At which biaxial strain in the (10-10) plane does the maximum zone-centre phonon frequency without LO shift of SiC (P3m1) reach 946.2 cm⁻¹, within 5.0 cm⁻¹? This section answers the question with PBEsol calculations in VASP. Calculations are available only at -2.4, -1.2, 0, +1.2 and +2.4 %.

A first calculation at -2.4 % yields 968.5 cm⁻¹. A value that is too high at the extreme setting of the range leaves only one direction open. The search continued with 0 % and obtained 920.1 cm⁻¹. A straight line through the previous two results crosses the target at about -1.3 %. Taking the nearest available setting, -1.2 %, yields 944.5 cm⁻¹. This meets the target 946.2 cm⁻¹ within the tolerance, and no further run is needed.